Runs with PET-OMat-S+D3(BJ) in UPET are used to find the pressure at which LiH3CO3 (Pna2_1) has a lattice parameter c of 4.781 Å, to within 0.007 Å. Calculations are available only at the following settings: 0, 1, 2 and 4 GPa.

The search begins at 2 GPa, which gives 4.742 Å. Because pressure usually shortens the lattice parameters, a value that is too low points the search towards 1 GPa, where the result is 4.777 Å. As this falls within the tolerance, the search is complete.